**Screening crystals that contain aluminium by bulk modulus**

This exercise looks for a bulk modulus of 123.45 GPa, within 5.00 GPa, among 13 crystals that contain aluminium. Candidates are run one after the other with PBE in the unnamed plane-wave code.

Earlier calculations give the formation energy for every candidate. These values are collected in the following table.

| candidate | structure | formation energy (eV/atom) |
|---|---|---|
| TaAlPb2O6 | Amm2 | −2.18 |
| Be2AlGa3O8 | Pm | −2.26 |
| GaAlP2 | Pmn2_1 | −0.53 |
| Mg2Al3InS8 | R-3m | −1.09 |
| TiAlCu2 | P4/mmm | −0.19 |
| AlGa2InSbAs3 | Cm | −0.29 |
| Al3CuPt | P3m1 | −0.60 |
| AlGa2Sb2As | P3m1 | −0.22 |
| AlIn2Sb2P | P3m1 | −0.14 |
| YAl2N3 | P-3m1 | −1.12 |
| LuScAl2O6 | P2_1/c | −3.05 |
| Al4P2S3 | P-6m2 | −0.48 |
| LuAl2GaO6 | R3 | −2.73 |

Earlier results for crystals that contain aluminium suggest a rule. Those with a higher formation energy mostly show a lower bulk modulus, and this steers the choice.

The first candidate is YAl2N3. Its bulk modulus comes out as 200.12 GPa. The value is too high. AlIn2Sb2P, with a higher formation energy of −0.14 eV/atom, comes next and gives 46.20 GPa. Drawing a straight line through the last two results gives a formation energy of about −0.63 eV/atom for the target. Next, then, is Al3CuPt (−0.60 eV/atom), with 124.24 GPa. This crystal meets the target of 123.45 GPa, and the search stops here.